## Locating a target Young's modulus among crystals of space group Pm

Among 9 crystals of space group Pm, one with a Young's modulus of 341.8 GPa, within 2.0 GPa, is sought. The Young's modulus is calculated for one candidate after another with PET-OMat-S+D3(BJ) in UPET 0.3.1.

For each candidate, the mean nearest-neighbour distance from earlier calculations is shown in the table.

| candidate | mean nearest-neighbour distance (Å) |
|---|---|
| Mg4TeSe2S | 2.5264 |
| AlGaInSbAs2 | 2.5290 |
| Sc6AlInN8 | 2.1947 |
| InSb3Te3Se3 | 2.8668 |
| ScAl4Ga2InP8 | 2.3757 |
| InBiSb6Te12 | 3.0242 |
| GaIn3S4 | 2.4576 |
| W3MoTe4Se4 | 2.5951 |
| Zn4TeSe2S | 2.4171 |

Among crystals of space group Pm, a lower Young's modulus is mostly seen where the mean nearest-neighbour distance is larger, according to earlier results. This guides the selection.

A Young's modulus of 74.9 GPa is obtained for the first candidate, W3MoTe4Se4. This is too low, so a crystal with a smaller mean nearest-neighbour distance is taken next: Sc6AlInN8, with 2.1947 Å. It gives 342.1 GPa. The crystal sought is thus found after two runs.